The goal was to identify which of 14 crystals of space group P-6m2 that contain sulfur has a bulk modulus of 121.34 GPa to within 5.00 GPa. For this purpose, the bulk modulus was calculated with MACE-MPA-0 in MACE 0.3.16, one candidate after another. Earlier calculations provide the mean nearest-neighbour distance for each candidate, and these values are collected in the following table.

```
candidate  mean nearest-neighbour distance (Å)
Zr4SeC2S                                  2.44
Ni2SeS                                    2.43
Gd2Se2S                                   2.80
Lu2ScGaS6                                 2.51
ZnHgS2                                    2.47
V2SiS2N2                                  2.07
Sc2Se2S                                   2.63
Y4P2S3                                    2.74
Y2Te2S                                    2.93
Nb2SeS                                    2.55
Na6CS                                     2.73
Mn2TeS                                    2.66
La2Se2S                                   2.92
Y2Se2S                                    2.79
```

Earlier results for crystals of space group P-6m2 that contain sulfur link a larger mean nearest-neighbour distance to a lower bulk modulus in most cases, and this tendency served as a guide in choosing among them.

The first candidate, Mn2TeS, gives a bulk modulus of 33.28 GPa. As the value lies below the target, the search continued with Ni2SeS, which has a smaller mean nearest-neighbour distance of 2.43 Å and gives 119.10 GPa. With agreement within the tolerance, this crystal is the one sought, found after two runs.